The goal is the share of Lu replaced by Hf that brings the volume per atom of LuB2 (P6/mmm) to 9.7 Å³, with a tolerance of 0.1 Å³. The runs use PBEsol in VASP. The search is limited to the settings 0, 33.3, 66.7 and 100 %.

The first run, at 66.7 %, gives 10.1 Å³. The value lies above the target. A single run gives no direction, so we try 0 % next and obtain 10.9 Å³. The result moves away from the target, so we reverse the direction and run at 100 %, obtaining 9.7 Å³. The target of 9.7 Å³ is met within the tolerance, so no further run is needed.